### Ga3InN4 (P3m1): which strain along [0001] under uniaxial stress gave the minimum direct gap we were after

We used GPAW 26.7.0 with HSE06@PBE to work out which strain along [0001] under uniaxial stress gave Ga3InN4 (P3m1) a minimum direct gap of 2.07 eV, allowing 0.01 eV either way. We did not relax the structures in these runs. That had been done beforehand with PBEsol. Only the settings -3, -2, -1 and 0 % are admissible for the calculations.

We opened with a run at 0 %. It returned 1.85 eV.

That first run, at the outermost setting, gave a value that was too low. Nothing lay past it, so we went the other way to -1 %, and the result was 1.93 eV.

We drew a straight line through the last two points, which hit the target near -2.8 %. We ran at -3 %, the closest setting we had, and got 2.07 eV.

This was close enough to 2.07 eV, so no further runs were needed.

Here are all the runs we just went through, in the order we did them.

```
strain (%)  minimum direct gap (eV)
0                              1.85
-1                             1.93
-3                             2.07
```